The question is at which biaxial strain in the (110) plane the band gap of Li6MgF8 (Fm-3m) reaches 8.41 eV, to within 0.02 eV. We answer it by calculation with PBEsol+D3 in SIESTA 5.4.2. The crystal structures were relaxed beforehand with PBEsol. It is worth stating the constraint explicitly: the only settings available for runs are -2, -1, 0, +1 and +2 %.

Starting at 0 %, we find 8.35 eV. We are too low, but one run does not show which direction raises the value. A second run at +1 % gives 8.22 eV.

That moved away from the target. The next run is on the other side, at -2 %, and gives 8.47 eV. Treating the last two runs as lying on a straight line, the target falls at about -1.3 %. At -1 %, the nearest available setting, we find 8.41 eV. That meets the tolerance, and we can stop after four runs.

The table below lists every run described above, in the order in which they were made.

```
strain (%)  band gap (eV)
0                    8.35
1                    8.22
-2                   8.47
-1                   8.41
```